**Exercise: tuning the minimum direct gap of LaGaO3 (R-3c) through the biaxial strain in the (0001) plane**

Our target is a minimum direct gap of 4.69 eV for LaGaO3 (R-3c), with a tolerance of 0.04 eV. The quantity to vary is the biaxial strain in the (0001) plane. Calculations are done with HSE06@PBE in GPAW. All crystal structures had been optimized with PBE before the calculations. Runs are possible only at the settings -1.2, 0, +1.2 and +2.4 %.

The first run is at 0 %. It gives 4.98 eV.
That is too high. A single point does not show the trend. A run at −1.2 % gives 5.28 eV.
We draw a straight line through the last two results. It meets the target near +1.2 %. We run at +1.2 %, the closest setting, and get 4.69 eV.
This lies within the tolerance, so we are done.